# A target minimum direct gap: choosing among crystals of space group P-6m2

Here the search runs over crystals, not settings: 16 crystals of space group P-6m2, each calculated in turn with LDA in FLEUR MaX-R8.1, until one has a minimum direct gap of 1.604 eV within 0.060 eV. Before these calculations, the structures had been relaxed with a different method, rev-vdW-DF2.

Here are the candidates with their known mean atomic mass:

| candidate | mean atomic mass (u) |
|---|---|
| WMoSe4 | 99 |
| WMoSe2S2 | 84 |
| BAs | 43 |
| WMoS4 | 68 |
| W2Te3Se | 138 |
| WMo3Se8 | 92 |
| BP | 21 |
| W3MoS8 | 75 |
| WMo3O8 | 50 |
| GeSiC2 | 31 |
| W3MoTe8 | 139 |
| In2SeS | 85 |
| SiC | 20 |
| WMo3S8 | 61 |
| Al2SeS | 41 |
| GaInSe2 | 86 |

Among crystals of space group P-6m2, a higher mean atomic mass mostly goes with a smaller minimum direct gap, according to earlier results. This helps us choose. Candidate one is WMo3O8, and its minimum direct gap is 1.280 eV. That is too low, so the next crystal should have a lower mean atomic mass: GeSiC2, with 31 u. It gives 1.567 eV. This is the crystal we were looking for.